For B2PN (P3m1), the thickness of a film with (11-20) faces is sought at which the ionisation energy equals 5.416 eV to within 0.030 eV. Each run uses PBE in Quantum ESPRESSO. The available settings are limited to 4.3, 5.8, 7.2 and 8.7 Å.

A first calculation at 7.2 Å gives 4.929 eV.

This lies below the target, and the direction is not yet known. The second run, at 5.8 Å, gives 5.276 eV.

The change was in the right direction, though too small, so 4.3 Å is tried next, with 5.424 eV.

The target value 5.416 eV is reached within the tolerance, which ends the search.

Each run described above appears in the table below, in the order in which it was made.

| thickness (Å) | ionisation energy (eV) |
|---|---|
| 7.2 | 4.929 |
| 5.8 | 5.276 |
| 4.3 | 5.424 |